Finding a target formation energy among crystals of four elements

One candidate at a time, the formation energy of 12 crystals of four elements is calculated with r2SCAN in the unnamed plane-wave code until one comes to -0.86 eV/atom, within 0.09 eV/atom.

From earlier calculations, the volume per atom values are as follows.

| candidate | structure | volume per atom (Å³) |
|---|---|---|
| K2TaBiO6 | P4/mmm | 13.562 |
| YGaIn2O6 | R3 | 12.242 |
| MgCu2SiS4 | Pmn2_1 | 18.634 |
| CsK3Tl4O4 | P1 | 25.175 |
| ZnAlCuAs2 | Pmmm | 19.522 |
| Zr2TaSiC4 | P3m1 | 14.305 |
| Zr2HfCN2 | P-3m1 | 12.282 |
| ZnBiAsSe | R3m | 29.671 |
| SiGe2SnO8 | P1 | 15.496 |
| NbPb2BiO6 | P4/mmm | 15.192 |
| Zr2HfTiO8 | P-4m2 | 10.892 |
| BeAg2GeS4 | I-4 | 19.757 |

In earlier results for crystals of four elements, the formation energy is mostly higher when the volume per atom is larger. This is used to choose the next candidate.

Starting with BeAg2GeS4 gives a formation energy of -0.55 eV/atom.

The value is above the target, so MgCu2SiS4 comes next. Its volume per atom, 18.634 Å³, is smaller, and its result is -0.87 eV/atom.

This crystal meets the criterion, so no further candidates are checked.